To find the share of Ni replaced by Co at which Ni3PtGe4 (Pm) attains a volume per atom of 14.028 Å³, within 0.020 Å³, we performed a series of PBEsol calculations with CP2K. Since runs are possible only at 0, 33.3, 66.7 and 100 %, the answer is restricted to these values.

We began at 100 %, where the calculation yields 13.936 Å³.

The opening run used an extreme setting and fell short of the target. This left settings on only one side to test, so 66.7 % was tried next and yielded 14.036 Å³.

This value lies within the tolerance, so the search was complete after two runs.